### Adjustment of biaxial strain in the (001) plane to meet a density specification for Si5Ge4C (I-4m2)

This memo reports a search for the biaxial strain in the (001) plane at which Si5Ge4C (I-4m2) has a density of 3.695 g/cm³, to within 0.005 g/cm³. All runs use GFN1-xTB in tblite. Runs are available only at -1, 0, +1 and +2 %.

At 0 %, the starting point, the result is 3.655 g/cm³. The value so far is too low. Since stretching a crystal usually lowers its density, the next run moves to -1 %, which gives 3.693 g/cm³. That is within tolerance of the target, so the search stops here.